The question here is at which pressure the volume per atom of GaIn3Te4 (I422) reaches 30.38 Å³, within 0.09 Å³. We answer it with r2SCAN calculations in VASP. Calculations are possible at 0, 0.5, 1 and 1.5 GPa, and at no other settings.

Our first setting is 0 GPa, which gives 32.21 Å³. So far the value is too high, and pressure lowers the volume per atom. That points to 1 GPa as the next setting, and it gives 30.96 Å³. The last two results, joined by a straight line, point to about 1.46 GPa. Running at the nearest available setting, 1.5 GPa, gives 30.44 Å³. This is within the tolerance of the target, so the search stops here.